**Adjustment of biaxial strain in the (001) plane to obtain a prescribed mean nearest-neighbour distance for Zn2CdS3 (I-4m2)**

The target is a mean nearest-neighbour distance of 2.3852 Å for Zn2CdS3 (I-4m2), with an accepted deviation of 0.0007 Å. The required biaxial strain in the (001) plane is found from a series of r2SCAN calculations in GPAW. Calculations can be performed only at 0, +0.75, +1.5 and +2.25 %.

At 0 %, a value of 2.3706 Å is obtained in the first run.

The next setting is +0.75 %, since the value so far is too low and stretching a crystal usually moves its atoms apart. The run with +0.75 % returns 2.3754 Å.

A linear estimate places the target at about +2.28 %. Since +2.25 % is the nearest setting available, the next run is made there, with a result of 2.3849 Å.

This is within the tolerance around the target of 2.3852 Å, and the search is ended after three runs.

The table below lists each run described above, in the order of execution.

| strain (%) | mean nearest-neighbour distance (Å) |
|---|---|
| 0 | 2.3706 |
| 0.75 | 2.3754 |
| 2.25 | 2.3849 |